Which biaxial strain in its plane gives Re3Te2Se2Br (single layer) a minimum direct gap of 1.126 eV within 0.004 eV? Calculations with PBE in GPAW answer this. Calculations are available only at 0, +0.5, +1 and +1.5 %.

The first run, at +1 %, gives 1.101 eV. The result falls short of the target. A run at +1.5 % shows which way to move, giving 1.126 eV. With the result this close to 1.126 eV, within the tolerance, no further runs are needed. The search took two runs.